## Search among crystals that contain calcium for a target formation energy

Question: which of 10 crystals that contain calcium has a formation energy of −1.789 eV/atom, within 0.100 eV/atom? The formation energy is calculated with LDA in CP2K, one candidate at a time. The table below gives the volume per atom of every candidate. These values come from earlier calculations.

| candidate | structure | volume per atom (Å³) |
|---|---|---|
| CaMgAl8Co2 | Cmmm | 16.895 |
| CaSiSnO5 | C2/c | 11.802 |
| Ca3GeS | Pm-3m | 27.436 |
| Ca3SbCl3 | Pm-3m | 28.033 |
| Ca3ZnO4 | R-3m | 12.139 |
| Ca6As3P | R-3m | 30.151 |
| Ca3Al | Fm-3m | 29.509 |
| Ca6SiBiN2 | Fm-3m | 21.508 |
| Ca4OF6 | P4_2/nmc | 13.856 |
| Ca2AsI | R-3m | 28.921 |

In earlier data on crystals that contain calcium, candidates whose volume per atom is larger mostly also have a formation energy that is higher. The next pick relies on this. First candidate: Ca3SbCl3, with −2.053 eV/atom. Below the target. A larger volume per atom is needed, so Ca3Al comes next, with 29.509 Å³. Its result is −0.064 eV/atom. By a straight line through the two latest results, the target lies near a volume per atom of 28.229 Å³. Ca2AsI is closest among the rest, at 28.921 Å³, and gives −1.650 eV/atom. Status: no match. Expected volume per atom range: 28.033 Å³ to 28.921 Å³, from the results so far and the search rule. Untried candidates in this range: none. Closest result: Ca2AsI, with −1.650 eV/atom.